# Finding the share of Al replaced by Ga that gives AlN (wurtzite) a chosen lattice parameter a

The aim here is a lattice parameter a of 3.144 Å for AlN (wurtzite), to within 0.004 Å, by adjusting the share of Al replaced by Ga. Each trial is a calculation with r2SCAN in VASP. Only the following settings can be computed: 0, 25, 50, 75 and 100 %.

We begin at 75 %, which gives 3.167 Å. Since the result lies above the target and one run says nothing about the trend, a second run follows at 100 %. The result is 3.189 Å. The last two points, joined by a straight line, suggest about 49 %. So the next run is at 50 %, the nearest setting, with a result of 3.145 Å. With this, the target of 3.144 Å is met within the tolerance, and no further runs are needed.

Here are the same runs again, set out in a table in the sequence in which they were done.

| share replaced (%) | a (Å) |
|---|---|
| 75 | 3.167 |
| 100 | 3.189 |
| 50 | 3.145 |